Calculations with PBEsol, performed in VASP, are used to locate the biaxial strain in the (10-10) plane at which Ga5InN6 (P31m) has a mean nearest-neighbour distance of 1.975 Å, within 0.002 Å. Within this study, a crystal can be computed at -2, -1, 0, +1 and +2 % only.

The first run, at +1 %, gives 1.967 Å.

It is well established that stretching a crystal usually moves its atoms apart. As the current result was too low, the setting +2 % was the sensible next choice, and it returned 1.974 Å.

This meets the target within the tolerance, and two runs were needed in all.